# Which biaxial strain in the (11-20) plane gives KNbO3 (R3m) the wanted band gap

At which biaxial strain in the (11-20) plane does KNbO3 (R3m) have a band gap of 3.672 eV, within 0.020 eV? The calculations below, done with HSE12s in VASP, answer this. The geometries come from a prior relaxation with r2SCAN. We can only run the calculations at -2, -1, 0, +1 and +2 %.

The first setting is −2 %. The result is 3.509 eV. With the first run at the limit of the range giving a value that was too low, every remaining setting lies on one side of it. Next in line was −1 %, which gave 3.683 eV.

That is close enough to 3.672 eV, so no further runs are needed. An interpolation between the runs places exactly 3.672 eV at about −1.06 %.